Locating the biaxial strain in the (001) plane at which LaScO3 (Pnma) reached the desired minimum direct gap

For LaScO3 (Pnma), the aim was to find the biaxial strain in the (001) plane at which the minimum direct gap came to 5.80 eV, to within 0.01 eV. This was done by calculations with HSEsol, using VASP 6.6.1. Relaxation of the crystal structures had been carried out earlier, with PBEsol. Only the settings -2, -1, 0, +1 and +2 % were open to calculation.

Starting at +2 %, the calculation gave 5.88 eV. The first run used the extreme setting at one end of the available range, and its value was already too high. Only settings on one side of it could therefore bring the value down, and the next run used 0 %, which gave 5.84 eV.

By a linear estimate through the last two points, the target lay at about -2.0 %. At -2 %, the nearest setting that could be used, the result was 5.75 eV. A straight line through the last two runs reached the target at about -0.9 %. The nearest available setting was -1 %, which gave 5.80 eV. The result was therefore close enough to the target of 5.80 eV, and no further runs were made.